The task is to find the biaxial strain in the (001) plane at which TiSi2 (Fddd) has a strain normal to the plane of 0.70 %, to within 0.07 %. Calculations with PET-OMat-S, run in UPET, are used for this. The admissible settings are -2, -1, +1 and +2 %, and no values between them are computed.

At +2 %, the starting point, the result is -0.61 %. So far the value is too low. It is known that a crystal that is stretched in a plane usually gets thinner across it. The search therefore moves to +1 %, with the result -0.31 %. The last two results, joined by a straight line, meet the target at about -2.4 %. At -2 %, the available setting closest to this, the result is 0.70 %. This meets the target of 0.70 % within the tolerance. The search is complete.